Calculations with r2SCAN+D3(BJ) in the unnamed code were used to find the biaxial strain in the (100) plane at which the mean nearest-neighbour distance of TaNbW2S8 (Cm) is 2.411 Å, within 0.001 Å. The setting can only take the values -3, -2, -1 and 0 %.

The initial calculation at −3 % gives 2.401 Å. The last value is too low, and stretching a crystal usually moves its atoms apart. The next setting is therefore −2 %, with a result of 2.406 Å. From a linear estimate the target lies at about −1.0 %, so next is −1 %, the closest available. It gives 2.411 Å. This meets the target within the tolerance. Total: three runs.

Below is the complete record of runs, in chronological order.

| strain (%) | mean nearest-neighbour distance (Å) |
|---|---|
| −3 | 2.401 |
| −2 | 2.406 |
| −1 | 2.411 |